### Finding the strain along [001] under uniaxial stress that gives ScAgBr4 (P2/m) a target volume per atom

At which strain along [001] under uniaxial stress does the volume per atom of ScAgBr4 (P2/m) come to 27.944 Å³, within 0.020 Å³? Calculations with PBE+D3(BJ) in VASP answer the question. A run is possible at -2.4, -1.6, -0.8 and 0 %, and at no setting in between or beyond.

Starting at 0 %, the calculation gives 28.189 Å³. The current value is too high, and stretching a crystal usually gives it more volume. The search therefore continues with -0.8 %, where it finds 28.061 Å³. A straight line through the two latest runs hits the target at roughly -1.53 %. At -1.6 %, the nearest available setting, the result is 27.937 Å³. This value falls within the tolerance of the target, so the search ends here after three runs.